Which of these 14 crystals of two elements has a density of 2.918 g/cm³? We accept anything within 0.500 g/cm³ and check candidates one by one with LDA calculations in GPAW. The table below gives the mean atomic mass of each candidate, which we know in advance.

```
candidate,mean atomic mass (u)
WSe3 (ReO3 type),105.19
CO2 (P6_422),14.67
TiSi (Cmmm),37.98
Cu3P (P6_3/mmc),55.40
GaS (C2/m),50.89
HfSe (WC type),128.73
MoB2 (P6/mmm),39.19
SrF2 (fluorite),41.87
Re2W (I4/mmm),185.42
TaP (WC type),105.96
LuAu2 (I4/mmm),189.64
LiCd (Fd-3m),59.67
GaAg (CsCl type),88.80
SiSe2 (P6_3/mmc),62.01
```

Among crystals of two elements, earlier results show that a higher mean atomic mass mostly comes with a higher density. This guides which candidate we try next. We begin with Re2W. The calculation gives 20.919 g/cm³. The result exceeds the target, so a lower mean atomic mass is needed. TiSi has 37.98 u and gives 4.573 g/cm³. The linear estimate from the last two results is a mean atomic mass of about 23.05 u. We take CO2 (14.67 u), the closest one left, and get 3.093 g/cm³. That settles it: this is the crystal we were looking for, found after three runs.